Which of 8 crystals of four elements reaches a mean nearest-neighbour distance of 2.262 Å, within 0.030 Å? We answer by computing candidates in turn with PET-OMat-S in UPET. The table below lists the known mean atomic mass of each candidate.

| candidate | mean atomic mass (u) |
|---|---|
| NbAlRhMo (P4mm) | 79.69 |
| Al3Ga2InP6 (Pm) | 43.42 |
| Al2GaSbN4 (P3m1) | 37.68 |
| KSn2BiO6 (P4/mmm) | 58.15 |
| Y2ScInN4 (I4/mmm) | 49.20 |
| TaMoSi3Ge (Amm2) | 72.30 |
| AlInB6N8 (Cm) | 19.92 |
| TiIrRu2O8 (Cmm2) | 47.52 |

The choice of candidates follows a trend in earlier results for crystals of four elements. There, a higher mean atomic mass mostly comes with a larger mean nearest-neighbour distance.

The first candidate is TaMoSi3Ge. Its mean nearest-neighbour distance comes out as 2.675 Å. This exceeds the target. The next candidate has a lower mean atomic mass. We choose Al3Ga2InP6, with 43.42 u, which yields 2.395 Å. Fitting a straight line to the last two results gives a mean atomic mass of about 29.70 u. Of the candidates left, Al2GaSbN4 lies closest with 37.68 u. The calculation returns 1.956 Å. A total of three runs did not yield the wanted crystal. The search rule, together with these results, points to a mean atomic mass between 37.68 u and 43.42 u. None of the untried candidates has a mean atomic mass within these bounds. The result closest to the target was that of Al3Ga2InP6, at 2.395 Å.